# Target maximum atomic spin moment for Ca2CrO4 (I4/mmm): a scan over biaxial strain in the (001) plane

The aim is to find the biaxial strain in the (001) plane at which the maximum atomic spin moment of Ca2CrO4 (I4/mmm) reaches 1.714 μB, within 0.006 μB. Calculations with PBE in VASP answer this. The set of possible settings was limited to -1.5, 0, +1.5 and +3 %.

The first run, at 0 %, gives 1.798 μB.

This is too high. One run does not show which direction to go, so a second run is made at +3 %. It gives 1.829 μB.

Reversing direction, we run at −1.5 %. It returns 1.715 μB.

This is close enough to the target value of 1.714 μB. The search therefore ends.

All runs are collected in the following table. They appear in the order in which they were carried out.

```
strain (%)  max. spin moment of an atom (μB)
0                                      1.798
3                                      1.829
−1.5                                   1.715
```